The aim is to find the share of Be replaced by Zr at which Be (hcp) has a mean nearest-neighbour distance of 2.425 Å, within 0.030 Å. The runs were made with PBE in VASP. Calculations can be run only at the settings 0, 16.7, 50, 83.3 and 100 %, so the answer has to be taken from among these values.

The first run, at 16.7 %, gives 2.328 Å.

This is too low. With only one run, the direction is not yet known, so a second run is made at 50 %. It gives 2.490 Å.

Between 16.7 % and 50 %, two neighbouring settings, the result passes the target of 2.425 Å, yet neither run lands within the tolerance. The best available setting is 50 %, which gives 2.490 Å. Joining the two results with a straight line suggests about 37 %.